This search seeks the biaxial strain in the (010) plane for which ZrCl4 (P2/c) has an in-plane stress of 0.6 GPa, with a tolerance of 0.1 GPa. Each run is a PBE+D3(BJ) calculation performed in GPAW. Calculations are available only at the following settings: -2.4, -1.2, +1.2 and +2.4 %.

At -2.4 %, the initial calculation yields -0.8 GPa. The result up to this point is too low. Given that more stretching needs more tensile stress, the setting -1.2 % is examined next. It gives -0.4 GPa. Although the change was in the right direction, the target was not reached. Continuing to +1.2 % yields 0.3 GPa. A linear estimate from the two latest runs gives approximately +2.2 %. The nearest available setting is +2.4 %, where the result is 0.6 GPa. This agrees with the target of 0.6 GPa within the tolerance, and the search ends after four runs.